**Search over biaxial strain in the (001) plane for a target strain normal to the plane in Al2Ga2As3P (P-4m2)**

This search aimed to find the biaxial strain in the (001) plane that brings the strain normal to the plane of Al2Ga2As3P (P-4m2) to −0.5 %, within 0.1 %. All runs used PBEsol in the unnamed code. Runs were only possible at -1, -0.5, +0.5 and +1 %.

We started at −0.5 %, which gave 0.5 %. Because a crystal that is stretched in a plane usually gets thinner across it and the last result was too high, the next setting followed directly: +0.5 %. Its run gave −0.5 %. This was close enough to −0.5 %, which ended the search after two runs.